### Electronic permittivity across crystals that contain oxygen: searching for a target value

To find which of 12 crystals that contain oxygen has an electronic permittivity of 5.3 within 0.2, I calculated the electronic permittivity for one candidate at a time with PBE in VASP 6.6.1.

For each candidate, the minimum direct gap is known from earlier work. The table lists them.

\begin{tabular}{lrr}
\hline
candidate & structure & minimum direct gap (eV) \\
\hline
LaScAl2O6 & P-3m1 & 3.9 \\
HfTiGe2O6 & Pmm2 & 2.2 \\
MgHfO3 & R3m & 2.6 \\
La2SO2 & P-3m1 & 3.2 \\
KTaO3 & Cmcm & 4.1 \\
MgMoPb2O6 & I4/m & 2.0 \\
CsPH2O4 & P2\_1 & 5.2 \\
HfTiGe2O8 & I-4m2 & 2.9 \\
La2MoO6 & R-3 & 2.5 \\
NaSbO3 & R-3 & 2.8 \\
GeO2 & Fd-3m & 2.6 \\
SrTiO3 & I4/mcm & 1.9 \\
\hline
\end{tabular}

A rule of thumb from earlier work on crystals that contain oxygen: where the minimum direct gap is larger, the electronic permittivity is mostly lower. This guides the choice here.

For LaScAl2O6, the first one tried, the electronic permittivity is 4.2. We are below the target, so I chose La2SO2, which has a smaller minimum direct gap (3.2 eV). The calculation gives 5.2. So this crystal is the one, found after two runs.